Among 15 crystals that contain tantalum, we seek one with a formation energy of −1.1230 eV/atom ± 0.1000 eV/atom, computing candidates in turn with r2SCAN using the unnamed code.

The mean nearest-neighbour distance of each candidate is known from earlier calculations, as listed below.

```
candidate            mean nearest-neighbour distance (Å)
TiTaNb2C4 (I-4m2)                                   2.20
Zr2TaMoSi4 (Pmm2)                                   2.59
Ba3Ti2TaO9 (P4/mmm)                                 2.15
TaMo3 (Fm-3m)                                       2.76
TaNb2N3 (Amm2)                                      2.22
TaNbCr4 (P6_3mc)                                    2.55
TaNb2P3 (Cm)                                        2.53
TiTa2W (Heusler)                                    2.81
TaNb3S8 (P2/m)                                      2.43
Ba2TaBiO6 (Fm-3m)                                   2.23
TiTaAg2 (P-6m2)                                     2.84
Ta3WMo2 (P4/mmm)                                    2.79
Hf2Ta3NbN6 (P-6m2)                                  2.21
TaMo2N3 (P-3m1)                                     2.18
TiTaNbC3 (Imm2)                                     2.20
```

Among crystals that contain tantalum, a larger mean nearest-neighbour distance has mostly gone with a higher formation energy in earlier results, and this guides the search.

1. The calculation begins with TaNb2N3 and yields −1.3366 eV/atom.
2. Since the value lies below the target, we turn to Ba2TaBiO6, whose mean nearest-neighbour distance is larger at 2.23 Å. It gives −2.7545 eV/atom.
3. Ba2TaBiO6 departs from the expected trend, moving away from the target. Factors beyond the mean nearest-neighbour distance matter, and the search continues. To raise the result, the next candidate has a larger mean nearest-neighbour distance: Zr2TaMoSi4 at 2.59 Å, yielding −0.3973 eV/atom.
4. This is too high, so a crystal with a smaller mean nearest-neighbour distance follows: TaNb3S8 (2.43 Å), giving −1.0870 eV/atom.

This is the crystal sought, found after four runs.